Which biaxial strain in the (001) plane brings the mean nearest-neighbour distance of ZnO (zinc blende) to 1.9668 Å, give or take 0.0005 Å? Runs with Tersoff in LAMMPS settle it. The available runs cover -0.75, 0, +0.75 and +1.5 % and nothing in between.

At 0 %, the first calculation yields 1.9712 Å. It is known that stretching a crystal usually moves its atoms apart. With the current value too high, the search moves to -0.75 % and obtains 1.9670 Å. With the target reached within the tolerance, no further runs are needed. In total the search took two runs.